## Selecting from crystals that contain gallium on the basis of maximum zone-centre phonon frequency without LO shift

To find which of 13 crystals that contain gallium reaches a maximum zone-centre phonon frequency without LO shift of 530.8 cm⁻¹ within 20.0 cm⁻¹, calculations with MACE-MPA-0 in MACE are made candidate by candidate.

For each candidate, earlier calculations give the bulk modulus shown in the table.

| candidate | structure | bulk modulus (GPa) |
|---|---|---|
| GaCo3Ge2 | P6/mmm | 157.34 |
| AlGaHg2O4 | P-3m1 | 124.02 |
| AlGa2BSb4 | Cm | 56.00 |
| GaIn5Sb3As3 | Cm | 45.07 |
| AlGa7Sb2As6 | Pm | 56.58 |
| Ga3In2Sb5 | R3m | 45.24 |
| GaIn2BiSb2 | Imm2 | 40.49 |
| Li3NbGa3O8 | R-3m | 99.35 |
| NbVGa6 | C2/m | 124.00 |
| Sr3NbGaO7 | I4mm | 95.92 |
| LuGaPb | Imma | 38.14 |
| Al2Ga4As5N | P3m1 | 73.86 |
| ScGaCu2S4 | I-42m | 69.54 |

The choice is guided by earlier results for crystals that contain gallium: in these, a higher bulk modulus mostly comes with a higher maximum zone-centre phonon frequency without LO shift. The search starts with Li3NbGa3O8, which gives 599.4 cm⁻¹. Too high a result calls for a lower bulk modulus, and Al2Ga4As5N, with 73.86 GPa, gives 523.9 cm⁻¹. Since this is within the tolerance of the target value, this crystal is the one that was looked for, found after two runs.